This search goes through 8 crystals of space group P4/mmm that contain chlorine to find a Grüneisen parameter of 1.66, within 0.01. We calculate the Grüneisen parameter with PBEsol in VASP 6.6.1 for one crystal at a time.

Earlier calculations give the bulk modulus of each candidate, as the following table lists.

<table>
<tr><th>candidate</th><th>bulk modulus (GPa)</th></tr>
<tr><td>K2HCl</td><td>17</td></tr>
<tr><td>K2PtCl4</td><td>14</td></tr>
<tr><td>Rb2BrCl</td><td>15</td></tr>
<tr><td>Na2BrCl</td><td>24</td></tr>
<tr><td>Ag2BrCl</td><td>55</td></tr>
<tr><td>K2BrCl</td><td>17</td></tr>
<tr><td>K2PdCl4</td><td>14</td></tr>
<tr><td>K2NiCl4</td><td>15</td></tr>
</table>

Earlier results for crystals of space group P4/mmm that contain chlorine show that those with a higher bulk modulus mostly have a larger Grüneisen parameter, and this guides the choice of the next candidate.

For K2PtCl4, the first candidate, the calculated Grüneisen parameter is 1.40. The value falls short, so the search moves to a higher bulk modulus. Na2BrCl, at 24 GPa, returns 1.72. Since the value is too high, we choose K2BrCl, with a lower bulk modulus of 17 GPa. The calculation gives 1.66. This crystal is therefore the one the search looks for.